Finding the share of As replaced by Bi that gives InAs (zinc blende) a chosen longitudinal speed of sound

The goal here is to find the share of As replaced by Bi at which InAs (zinc blende) has a longitudinal speed of sound of 4.08 km/s, within 0.06 km/s. We answer this with PBEsol, using the unnamed plane-wave code. Calculations are available at 0, 25, 50, 75 and 100 % and at no other settings.

The first run, at 75 %, gives 2.96 km/s.

That is too low. To find out which way to move, a second run at 100 % is needed. It gives 2.79 km/s.

The value moved in the wrong direction, so we try 50 %, on the opposite side. It gives 3.23 km/s.

Since the last step fell short of the target, we go on to 25 %. The result is 3.59 km/s.

The last step went the right way but not far enough. The next run goes further, to 0 %, and gives 4.04 km/s.

With this result close enough to 4.08 km/s, the search ends after five runs.